### Tuning the mean nearest-neighbour distance of WMo (Cmmm) through the strain along [001] under uniaxial stress

The question here is which strain along [001] under uniaxial stress brings the mean nearest-neighbour distance of WMo (Cmmm) to 2.7111 Å within 0.0007 Å. It is answered with PBEsol calculations in VASP 6.6.1. At settings other than 0, +0.5, +1 and +1.5 %, no runs could be done.

Starting at 0 % gives a value of 2.7205 Å. With the first run at the limit of the range and its value too high, only the settings on the far side were left to try. +0.5 % came next and gave 2.7158 Å. A straight line through the last two runs reaches the target at about +1.00 %. The nearest available setting is +1 %, which gives 2.7111 Å. The difference from the target is within the tolerance, and the search was complete after three runs.